A search over thickness of a film with (0001) faces for a target ionisation energy in GeO2 (P3_121)

We want to find the thickness of a film with (0001) faces at which GeO2 (P3_121) has an ionisation energy of 8.220 eV, to within 0.006 eV. The calculations are done with PBE+D3(BJ) in VASP. The crystal structures had been relaxed with PBE before these calculations. No settings other than 7.7, 9.6, 11.5 and 13.4 Å can be used for a run.

The first run, at 13.4 Å, gives 8.345 eV.

Because the opening run was made at an extreme setting and already gave a value that is too high, the search can only move in one direction. We continue with 9.6 Å, which yields 8.245 eV.

The last step went the right way but not far enough. We go further, to 7.7 Å, and obtain 8.216 eV.

The result is within the tolerance, which completes the search. In total we made three runs.